Which of the 10 films with (111) faces has an ionisation energy of 4.4 eV, give or take 0.2 eV? I checked one candidate at a time with PBE calculations in the unnamed plane-wave code. Earlier calculations already give the band gap of every candidate, listed below.

```
candidate      crystal structure                     film  band gap (eV)
C(111)                   diamond         16.5 Å, H-capped          2.633
Li2Se(111)          antifluorite                   17.4 Å          3.173
Ge(111)                  diamond         16.6 Å, H-capped          0.169
SrF2(111)               fluorite                   10.2 Å          6.290
Cd3Cl2F4(111)                  –  10 Å, Cl at the surface          2.879
CdF2(111)               fluorite                    6.3 Å          3.188
Cs2SnI6(111)               Fm-3m                    7.0 Å          0.707
Cd3Br2F4(111)                  –  10 Å, Br at the surface          2.067
Tl2SnCl6(111)              Fm-3m                   11.9 Å          2.619
Cd3H2F4(111)                   –   10 Å, H at the surface          2.212
```

For films with (111) faces, previous results suggest that the band gap and the ionisation energy mostly rise together. Candidates with a larger band gap should therefore have a higher ionisation energy, and I chose on that basis. I started with Cd3H2F4(111), which gave 5.6 eV. Since the result was too high, I moved to a crystal with a smaller band gap, Cs2SnI6(111) (0.707 eV), and got 5.8 eV. Contrary to the rule of thumb, Cs2SnI6(111) ended up further from the target, so other things besides the band gap matter too. To bring the value down, I chose Ge(111), with a smaller band gap of 0.169 eV, and it gave 4.4 eV. Since this is within the tolerance, this crystal is the answer, found after three runs.